At which pressure does the mean nearest-neighbour distance of SrNbSeO2 (P4/mmm) reach 2.2816 Å, within 0.0030 Å? This is determined by calculations with PET-MAD-S 1.6 in UPET. Runs are possible only at the following settings: 0, 5, 10 and 15 GPa.

Run 1, at 0 GPa: 2.3290 Å. The value so far is too high. Since pressure usually brings the atoms closer together, the next setting was taken on the side this indicates: 10 GPa, which gave 2.2803 Å. The result lies within the tolerance of the target, so the search was ended after two runs. Interpolation between the runs puts the exact value of 2.2816 Å at about 9.73 GPa.